Search over biaxial strain in the (001) plane for a chosen mean nearest-neighbour distance of Pd2Pt2Si3Ge (Pm)

This search determined the biaxial strain in the (001) plane at which the mean nearest-neighbour distance of Pd2Pt2Si3Ge (Pm) equalled 2.3944 Å within 0.0010 Å, using LDA in GPAW. Calculations could be carried out only at -4.5, -3, -1.5 and 0 %.

Starting at 0 %, the calculation returned 2.4166 Å. The value so far was too high. Since stretching a crystal usually moves its atoms apart, the next run used -3 %, which gave 2.4017 Å. A straight line through the last two runs reached the target at about -4.5 %. The nearest available setting, -4.5 %, gave 2.3941 Å. This was within the tolerance, and the search ended.